# A search over the biaxial strain in the (001) plane for a wanted strain normal to the plane of RuSb2 (Pnnm)

The aim of this experiment is to find the biaxial strain in the (001) plane at which RuSb2 (Pnnm) has a strain normal to the plane of -0.572 %, with a tolerance of 0.100 %. The runs use vdW-DF-C09 in SIESTA. Within this protocol, a run can be made at each of -2.4, -1.2, +1.2 and +2.4 %, and at no setting outside this list.

Starting at -2.4 %, the result is 1.550 %.

The present result is too high, and a crystal that is stretched in a plane usually gets thinner across it. This points to -1.2 % as the next setting. There the value comes out at 0.700 %.

A straight line through the last two runs reaches the target at about +0.6 %. The nearest available setting is +1.2 %, which gives -0.633 %.

The result lies close enough to the target of -0.572 %, and the search stops after three runs.